NaAlO2 (R-3m): determination of the biaxial strain in the (0001) plane that yields a target band gap

For NaAlO2 (R-3m), the biaxial strain in the (0001) plane is varied until the band gap comes within 0.060 eV of 8.039 eV, with each setting calculated in GPAW at the GLLB-SC level. These calculations were performed on structures that had already been relaxed at the PBE level. Runs are possible at the following settings only: -2.4, -1.2, 0, +1.2 and +2.4 %.

The first run is made at 0 % and gives 8.447 eV. This value is above the target. Since the direction of the required change cannot be inferred from a single run, a second run is made at -1.2 %, which gives 8.598 eV. The last two runs are joined by a straight line, which meets the target at roughly +3.2 %. A run at +2.4 %, the nearest available setting, yields 7.873 eV. From a linear estimate based on the last two results, the target is expected near +1.6 %. The closest setting that can be used is +1.2 %, where 8.178 eV is obtained. No setting meets the tolerance. The target of 8.039 eV lies between the results for the neighbouring settings +1.2 % and +2.4 %, but neither result is close enough. The closest is +1.2 %, with 8.178 eV. A straight line between the two results reaches the target at about +1.7 %.

The runs described in this section are collected below in the sequence in which they were made.

```
strain (%)  band gap (eV)
0                   8.447
-1.2                8.598
2.4                 7.873
1.2                 8.178
```